## Searching crystals of three elements for a given density

To find a crystal with a density of 6.18 g/cm³, within 0.30 g/cm³, candidates from a set of 14 crystals of three elements are calculated one by one. The calculations use PBE in GPAW 26.7.0. For every candidate, the mean atomic mass is already known. It is given in the following table.

```json
[
  {"candidate": "MoTeS", "structure": "F-43m", "mean atomic mass (u)": 85},
  {"candidate": "Cd4HgTe5", "structure": "Imm2", "mean atomic mass (u)": 129},
  {"candidate": "CaPbP", "structure": "P-6m2", "mean atomic mass (u)": 93},
  {"candidate": "Mg14SiBi", "structure": "Amm2", "mean atomic mass (u)": 36},
  {"candidate": "Na5ICl4", "structure": "P4/mmm", "mean atomic mass (u)": 38},
  {"candidate": "FePtGe2", "structure": "P2_1", "mean atomic mass (u)": 99},
  {"candidate": "SiGe2C2", "structure": "Cm", "mean atomic mass (u)": 39},
  {"candidate": "Co2PdPt", "structure": "I4/mmm", "mean atomic mass (u)": 105},
  {"candidate": "CrAgSe2", "structure": "R-3m", "mean atomic mass (u)": 79},
  {"candidate": "Rb5NaSe3", "structure": "P-62m", "mean atomic mass (u)": 76},
  {"candidate": "TaNbSi4", "structure": "F222", "mean atomic mass (u)": 64},
  {"candidate": "Sr2LaIn", "structure": "Heusler", "mean atomic mass (u)": 107},
  {"candidate": "Cu3Ag3Sn2", "structure": "R3m", "mean atomic mass (u)": 94},
  {"candidate": "Ge2SeS", "structure": "P4/mmm", "mean atomic mass (u)": 64}
]
```

The choice of candidates is guided by earlier results for crystals of three elements. In these, a higher mean atomic mass has mostly come with a higher density.

For the first candidate, Sr2LaIn, the calculation gives 4.66 g/cm³. To bring the result up, the search picks a crystal with a higher mean atomic mass: Cd4HgTe5 (129 u). It gives 5.94 g/cm³. This is the crystal that was looked for, found after two runs.